CdS (zinc blende): finding the biaxial strain in the (111) plane that gives the wanted band gap

For CdS (zinc blende), at which biaxial strain in the (111) plane does the band gap come to 2.015 eV within 0.010 eV? This is settled by DD-PBE0 calculations in VASP. The crystal structures had been relaxed beforehand with r2SCAN. The set-up allows 0, +1, +2 and +3 % only, so any answer has to come from one of these.

Starting at 0 %, the result is 2.100 eV.

As the opening run used the end-most setting and the result was too high, the search can only go one way from here. +1 % gave 2.017 eV.

This meets the target of 2.015 eV to within the tolerance, and the search ends.